**Finding the share of O replaced by N that gives AlGaO3 (P2_1) the wanted gap between filled and empty levels**

The question for AlGaO3 (P2_1) is at which share of O replaced by N its gap between filled and empty levels reaches 2.707 eV, within 0.050 eV. I am answering it with HSE06@PBE calculations in GPAW 26.7.0. Before these calculations, the structures had been relaxed with PBEsol. I have set up calculations at 0, 5.56, 8.33 and 16.67 % only. Settings between these values are not possible.

I started at 0 %, which gives 5.174 eV.

Since the first value, taken at one end of the available settings, was too high, the remaining candidates all lie on a single side. Next comes 8.33 %, and it gives 2.807 eV.

The last step went the right way but not far enough, so I moved on to 16.67 %, which gives 2.672 eV.

With that, the target of 2.707 eV is met within the tolerance, after three runs in total.

To reach exactly 2.707 eV, the interpolated setting would be about 14.51 %.